At which biaxial strain in the (001) plane does the mean nearest-neighbour distance of LaZr3Si4 (Pm) reach 2.6035 Å, within 0.0010 Å? We answered this with calculations using PET-MAD-S 1.6 in UPET 0.3.1. Calculations are available only at -2.25, -1.5, -0.75 and 0 %, so the answer is limited to these settings.

A first calculation at -1.5 % yields 2.6130 Å. The value so far is too high, and since stretching a crystal usually moves its atoms apart, the next run moved to -2.25 %, which gave 2.6033 Å. At -2.25 % we obtain 2.6033 Å, close enough to 2.6035 Å, and the search is complete after two runs.